Target for NbVS4 (Cmmm): a density of states near the Fermi level of 0.677 states/eV per atom, within 0.004 states/eV per atom. I vary the thickness of a film with (010) faces and calculate each setting with PBEsol in Quantum ESPRESSO 7.5. Runs are possible at 4.1, 8.3, 12.4 and 16.6 Å only, so I have to work with those points.

Starting point: 8.3 Å, giving 0.689 states/eV per atom. The value is above the target, but one point is not enough to know which way to go. At 16.6 Å I get 0.613 states/eV per atom. With the target between the values at 8.3 Å and 16.6 Å, I pick 12.4 Å between them. It gives 0.679 states/eV per atom. This is close enough to 0.677 states/eV per atom, and the search ends.

All runs described above are listed below in the order I made them.

| thickness (Å) | DOS within 0.2 eV of the Fermi level (states/eV per atom) |
|---|---|
| 8.3 | 0.689 |
| 16.6 | 0.613 |
| 12.4 | 0.679 |